Worked exercise: from a list of 11 crystals of space group P4_2/mnm, identify one with a formation energy of −0.392 eV/atom, give or take 0.070 eV/atom. The calculations use MACE-MPA-0 in MACE and are done one by one.

We begin with the volume per atom of each candidate, known from previous calculations and set out below.

```
candidate  volume per atom (Å³)
WS2                       18.15
NbO2                      12.23
IrO2                      11.11
GaN                       12.14
V2Al                      13.95
TcO2                      10.77
MgSb2O6                   11.54
BiO2                      15.90
Ga3Co                     15.65
Ta2Al                     17.17
MgAs2O6                    9.91
```

In earlier results for crystals of space group P4_2/mnm, those with a larger volume per atom have mostly had a higher formation energy, so we choose candidates with this in mind.

Starting with NbO2, the calculation gives −2.591 eV/atom.

Since the value is too low, we choose WS2, with a larger volume per atom of 18.15 Å³, and obtain −0.370 eV/atom.

With this result we have found the crystal sought, and the search ends.